We run MACE with MACE-MPA-0 at several values of the biaxial strain in the (0001) plane until the density of Pd6GeBi (R-3m) lies within 0.030 g/cm³ of 11.607 g/cm³. We restrict the calculations to the settings -1.5, 0, +1.5 and +3 %, since the setup admits no others.

We begin with a run at +1.5 %. It gives 11.255 g/cm³. The current value is too low. Since stretching a crystal usually lowers its density, the search moves to 0 %, which gives 11.443 g/cm³. A straight line through the two latest runs points to about -1.3 %. The closest available setting, -1.5 %, returns 11.595 g/cm³. The value falls within the tolerance. We stop the search.